### Setting the Fermi velocity of NaInO (P4/mmm) by adjusting the biaxial strain in the (001) plane

This page records a search for the biaxial strain in the (001) plane at which the Fermi velocity of NaInO (P4/mmm) comes to 5.302 ×10⁵ m/s, with a tolerance of 0.020 ×10⁵ m/s. All runs use PBE+rVV10L in VASP. Only the settings -2.4, -1.2, 0, +1.2 and +2.4 % are available for runs.

We start at 0 %, which gives 5.458 ×10⁵ m/s.

That is too high, and a single run does not show which way to go, so a second run is made at +1.2 %. It gives 5.371 ×10⁵ m/s.

Drawing a straight line through the last two results puts the target at roughly +2.2 %. We therefore run at +2.4 %, the closest setting available, and get 5.305 ×10⁵ m/s.

That is within the tolerance, and the search is complete.